**Crystals of four elements with a chosen minimum direct gap**

Which of these 15 crystals of four elements has a minimum direct gap of 2.3 eV, within 0.2 eV? The minimum direct gap is calculated with MS2 in VASP 6.6.1, one candidate at a time. Before these calculations, all structures had been relaxed with PBE. Each candidate's mean atomic mass is already available, as listed here.

| candidate | mean atomic mass (u) |
|---|---|
| LuYAl2O6 (R32) | 41.4 |
| LaYAl2O6 (R32) | 37.8 |
| Tl2CdSnTe4 (I-42m) | 143.8 |
| KHf2BiO6 (Amm2) | 70.1 |
| Li2TaNbO6 (R3) | 38.4 |
| LaLuAl2O6 (R32) | 46.4 |
| ZnPbSeS (Pmm2) | 95.9 |
| CdSbS2Cl (Pnma) | 66.7 |
| MgHgAsBr (P3m1) | 94.9 |
| BaCd2TeC (P3m1) | 100.4 |
| TaNbH2O6 (R3) | 37.2 |
| AlGaIn2S6 (P-6m2) | 51.9 |
| HfGaN2F (P-6m2) | 59.0 |
| Li2TaNbO6 (R-3) | 38.4 |
| ZrTiSn2O6 (P4mm) | 47.3 |

Earlier results for crystals of four elements show that those with a higher mean atomic mass mostly have a smaller minimum direct gap, which helps guide the choice. Starting with CdSbS2Cl, the calculation gives 1.9 eV. To bring the value up, a crystal with a lower mean atomic mass is needed. AlGaIn2S6, with a mean atomic mass of 51.9 u, gives 0.6 eV. With AlGaIn2S6, the result went the wrong way. The mean atomic mass alone does not decide the outcome, and the search carries on. Since the result is below the target, a crystal with a lower mean atomic mass comes next. TaNbH2O6, at 37.2 u, gives 3.1 eV. A linear estimate based on the last two results gives a mean atomic mass of about 41.9 u. Since LuYAl2O6 is nearest among those left, at 41.4 u, it is calculated next and gives 5.6 eV. The result for LuYAl2O6 moved away from the target, against the rule of thumb, so the mean atomic mass is not all that counts. The search goes on. To bring the value down, a crystal with a higher mean atomic mass is needed. ZrTiSn2O6, with a mean atomic mass of 47.3 u, gives 2.4 eV. That matches 2.3 eV within the tolerance, so this crystal is the one sought, found after five runs.